# Strain along [11-20] under uniaxial stress as a means of setting the mean nearest-neighbour distance of InP (wurtzite)

We determine the strain along [11-20] under uniaxial stress at which the mean nearest-neighbour distance of InP (wurtzite) reaches 2.5479 Å to within 0.0010 Å, using PBEsol calculations performed with SIESTA. In the present work, only the settings -2.4, -1.6, -0.8 and 0 % were accessible to calculation.

We begin at 0 %, which gives 2.5562 Å. The value obtained so far is too high. Since stretching a crystal usually moves its atoms apart, the next run used -1.6 %, which gave 2.5459 Å. Since the target is bracketed by the runs at -1.6 % and 0 %, an intermediate setting, -0.8 %, is chosen. It yields 2.5509 Å. Results for the neighbouring settings -1.6 % and -0.8 % lie on either side of the target of 2.5479 Å, and neither is within the tolerance. The best available setting is thus -1.6 %, which gives 2.5459 Å. Interpolating linearly between the two results yields an estimate of about -1.28 %.

For reference, the complete sequence of runs is given in the following table.

```
strain (%)  mean nearest-neighbour distance (Å)
0                                        2.5562
-1.6                                     2.5459
-0.8                                     2.5509
```